## Screening films that contain titanium for a set value of work function

Which of 11 films that contain titanium has a work function of 4.033 eV, within 0.060 eV? We calculate the work function for one candidate at a time, with PBEsol in VASP. Earlier calculations give the following mean nearest-neighbour distance for the candidates:

| candidate | crystal structure | film | mean nearest-neighbour distance (Å) |
|---|---|---|---|
| HfTi3N2(010) | Amm2 | 10.4 Å | 2.06 |
| TiTaRu2(110) | P4/mmm | 6.5 Å | 2.63 |
| Zr2Hf3TiN6(100) | C2/m | 14.2 Å | 2.16 |
| Ti2Al3Rh3(111) | – | 9 Å, Rh at the surface | 2.55 |
| TiTaMo2(010) | Imm2 | 8.9 Å | 2.63 |
| TiNb3CN3(11-20) | R3m | 7.7 Å | 2.05 |
| TiTaAl3Co(010) | Amm2 | 3.8 Å | 2.48 |
| ZrHfTi2N4(100) | I4/mmm | 6.6 Å | 2.12 |
| TiAl2Co(11-20) | R3m | 4.3 Å | 2.40 |
| TiSi(010) | Cmmm | 4.1 Å | 2.60 |
| TiNiS2(010) | Imm2 | 5.6 Å | 2.29 |

The choice is guided by earlier results for films that contain titanium: there, a larger mean nearest-neighbour distance mostly means a larger work function. We start with ZrHfTi2N4(100). Its work function comes out as 2.513 eV. Below target. The next candidate, TiTaMo2(010), has a larger mean nearest-neighbour distance of 2.63 Å and gives 4.604 eV. A straight line through the last two results meets the target at a mean nearest-neighbour distance of about 2.49 Å, so we calculate TiTaAl3Co(010), the nearest remaining at 2.48 Å, and get 4.011 eV. This crystal is therefore the one looked for. Search complete after three runs.